Picking a crystal by elastic constant C11 among crystals that contain carbon

Using UPET with PET-OMat-S, candidates from 13 crystals that contain carbon are calculated one by one until the elastic constant C11 matches 61.4 GPa within 10.0 GPa.

For each candidate, the formation energy was obtained in earlier calculations. The values are collected here.

```
candidate  structure  formation energy (eV/atom)
NbAlWC         P-3m1                       -0.27
GdB3C3           R3m                       -0.12
Si2PbC3        I-4m2                        0.45
Si4GeC          P3m1                        0.29
TaNbWC3         P3m1                       -0.31
ZrTiWC2          R3m                       -0.60
Ti2NbC2N        I4mm                       -1.06
Si9C             I-4                        0.06
Ti4ZnSiC2      P-6m2                       -0.71
Ge2Pb3C        I-4m2                        0.75
Ti4AlCN4         R3m                       -1.40
Nb4WCN4          R3m                       -0.64
Si2SnC3       P6_3mc                        0.23
```

In earlier results for crystals that contain carbon, crystals with a higher formation energy mostly show a lower elastic constant C11. That is the rule used here to select candidates.

As a first candidate, Ti2NbC2N gives 490.8 GPa. Since the result is too high, we pick a crystal with a higher formation energy, namely Ge2Pb3C (0.75 eV/atom), and get 67.3 GPa. The search among the candidates therefore ends with this crystal, whose result lies within the tolerance.